### Target minimum direct gap among crystals that contain germanium

Sought is a crystal among 13 crystals that contain germanium whose minimum direct gap is 2.406 eV (within 0.100 eV). Candidates are calculated one after the other with PBE, using VASP. The mean nearest-neighbour distance of each candidate, known from earlier calculations, is listed in the table below.

| candidate | structure | mean nearest-neighbour distance (Å) |
|---|---|---|
| Mg6ZnGeSe8 | C2/m | 2.741 |
| GeS | R3m | 2.554 |
| Si3Ge4Sn | Pmm2 | 2.451 |
| GeSiO3 | Amm2 | 1.766 |
| Ge2SnSe3 | Cm | 2.694 |
| Cs2GeCl6 | Fm-3m | 2.653 |
| GeSnO4 | I4_1md | 1.933 |
| Si2GeSnO8 | P3m1 | 1.660 |
| TiBe2GeO6 | R3 | 1.661 |
| SiGeSn2O8 | Cmmm | 1.882 |
| Si5GeN8 | R-3m | 1.828 |
| SiGe2 | P3m1 | 2.432 |
| CsGeI2Br | Pmmm | 3.151 |

The candidates were chosen with the help of a trend seen in earlier results for crystals that contain germanium: where the mean nearest-neighbour distance is larger, the minimum direct gap is mostly smaller.

A first calculation for Si3Ge4Sn yields 0.340 eV.

With the result below the target, Si2GeSnO8 is calculated next, as its mean nearest-neighbour distance of 1.660 Å is smaller. This yields 2.867 eV.

Fitting a straight line to the last two results gives a mean nearest-neighbour distance of about 1.804 Å. So Si5GeN8 is next, at 1.828 Å. Its result is 2.386 eV.

Since the result lies within the tolerance of the target, the search among the crystals is ended here, after three runs.